Our task is to find the biaxial strain in the (0001) plane for which the density of TiSe2 (CdI2 type) comes to 5.39 g/cm³, allowing a deviation of 0.01 g/cm³. The calculations are done with PBE+D3(BJ) in VASP. Runs were not possible at arbitrary settings. We could use 0, +1, +2 and +3 % and no others.

The first run, at 0 %, gives 5.56 g/cm³. The result so far is too high. Since stretching a crystal usually lowers its density, the next setting should lie on the side that corrects this, so we ran +1 %, which gave 5.47 g/cm³. Assuming the result changes linearly through the last two runs, the target lies at about +1.9 %. Using the nearest possible setting, +2 %, we obtain 5.39 g/cm³. That is close enough to the target of 5.39 g/cm³, and no further runs were needed. In total the search took three runs.